The search covers 15 crystals of space group C2/c. For each candidate, VASP 6.6.1 calculates the minimum direct gap with r2SCAN. The target is 6.104 eV, with a tolerance of 0.200 eV. Earlier calculations provide the starting data. The table lists the formation energy for each candidate.

```json
[
  {"candidate": "MgZnSi2O6", "formation energy (eV/atom)": -2.8119},
  {"candidate": "Li2TiO3", "formation energy (eV/atom)": -2.9267},
  {"candidate": "Li7NbAs4", "formation energy (eV/atom)": -0.8458},
  {"candidate": "YSc2N3", "formation energy (eV/atom)": -2.0969},
  {"candidate": "Cu2PbO2", "formation energy (eV/atom)": -0.8203},
  {"candidate": "NaMgAlO3", "formation energy (eV/atom)": -2.5699},
  {"candidate": "NaCaBO3", "formation energy (eV/atom)": -2.7597},
  {"candidate": "Pb3TeSe2", "formation energy (eV/atom)": -0.6099},
  {"candidate": "SiSn", "formation energy (eV/atom)": 0.2152},
  {"candidate": "GaCuW2O8", "formation energy (eV/atom)": -2.0380},
  {"candidate": "SrC2S2N2", "formation energy (eV/atom)": -0.6259},
  {"candidate": "CaSi2O5", "formation energy (eV/atom)": -3.1524},
  {"candidate": "CsGaS2", "formation energy (eV/atom)": -1.2573},
  {"candidate": "K2P4S7", "formation energy (eV/atom)": -0.5222},
  {"candidate": "YAl2N3", "formation energy (eV/atom)": -1.3997}
]
```

The choice of candidates is guided by earlier results for crystals of space group C2/c. In these, the minimum direct gap is mostly smaller when the formation energy is higher.

Candidate one is NaCaBO3. It yields 3.942 eV. The value falls short of the target. A crystal with a lower formation energy is chosen next: Li2TiO3, at −2.9267 eV/atom. It gives 2.956 eV. The result for Li2TiO3 does not follow the rule of thumb. It lies further from the target. Other factors besides the formation energy matter. Since the value is too low, the next crystal needs a lower formation energy. CaSi2O5 has a formation energy of −3.1524 eV/atom. Its calculated value is 6.015 eV. This crystal is the one that was looked for. The search ends here.